## Crystals of space group P6_3mc: search for a set minimum optical phonon frequency

The target was a minimum optical phonon frequency of 61 cm⁻¹, within 3 cm⁻¹, among 9 crystals of space group P6_3mc. Each candidate was calculated separately with HSE06 in the unnamed plane-wave code.

Values of the volume per atom, taken from earlier calculations, were available for all candidates and are listed below.

\begin{tabular}{lr}
\hline
candidate & volume per atom (Å³) \\
\hline
SiC & 10.3 \\
SiSn & 27.1 \\
YScCO & 15.3 \\
ZnTe & 29.0 \\
YAlCO & 13.3 \\
ZnS & 20.0 \\
YInCO & 15.5 \\
YGaCO & 13.6 \\
SiGe & 21.4 \\
\hline
\end{tabular}

Since earlier results for crystals of space group P6_3mc had mostly paired a larger volume per atom with a lower minimum optical phonon frequency, this relation was used to pick the next candidate. The search started with ZnTe, for which the result was 27 cm⁻¹. A result that low called for a smaller volume per atom. The next candidate, SiGe, with a volume per atom of 21.4 Å³, gave 54 cm⁻¹. The linear estimate from the last two results pointed to a volume per atom of about 19.4 Å³, and ZnS, whose volume per atom was 20.0 Å³, came closest of the remaining crystals. It gave 34 cm⁻¹. Contrary to the rule of thumb, ZnS gave a result further from the target. The volume per atom evidently did not decide everything, and the search continued. Since the value was below the target, the search moved to a smaller volume per atom with YInCO, at 15.5 Å³, which gave 62 cm⁻¹. This crystal met the tolerance, and the search stopped after four runs.